### On the choice of biaxial strain in the (0001) plane for a specified volume per atom in Hf3CN2 (P6_322)

This section determines, by calculation with PBEsol in VASP 6.6.1, the biaxial strain in the (0001) plane that gives Hf3CN2 (P6_322) a volume per atom of 11.65 Å³ to within 0.02 Å³. At settings other than 0, +0.8, +1.6 and +2.4 %, no runs could be done.

A first run is made at +2.4 %. It gives 12.11 Å³. It is known that stretching a crystal usually gives it more volume. With the current value too high, the search therefore moves to +1.6 %, where the result is 11.95 Å³. By a linear estimate based on the last two runs, the target lies at about +0.10 %. The next run is therefore at 0 %, with the result 11.64 Å³. With this value the tolerance is met, and the search is complete.